For YH3 (Fm-3m), which biaxial strain in the (001) plane brings the in-plane stress to -1.01 GPa, give or take 0.10 GPa? We find out by running PET-OMat-S in UPET 0.3.1. In this set of calculations, runs are possible at -2.4, -1.2, +1.2 and +2.4 % and nowhere in between.

Our first calculation is at -1.2 %, and it gives -0.34 GPa.
The current value is too high. From physics, more stretching needs more tensile stress, so the search moves on to -2.4 %. The result is -1.02 GPa.
That meets the target: at -2.4 %, the value is -1.02 GPa, after two runs in total.
Between the runs, interpolation suggests -1.01 GPa is reached precisely at about -2.38 %.